This search looked for the share of As replaced by P that gave Ga7Sb3As4 (R3) a volume per atom of 25.24 Å³, within 0.10 Å³. The volume per atom was calculated with PBE, using VASP. The only settings at which runs could be carried out were 0, 25, 50, 75 and 100 %.

A first run was made at 25 %. It gave 25.75 Å³. The value was above the target. Since one run could not show the direction, a second run was made at 0 %, which gave 26.34 Å³. A linear estimate based on the last two runs gave about 47 %. The run at the nearest available setting, 50 %, gave 25.25 Å³. This was within the tolerance of the target, so the search ended.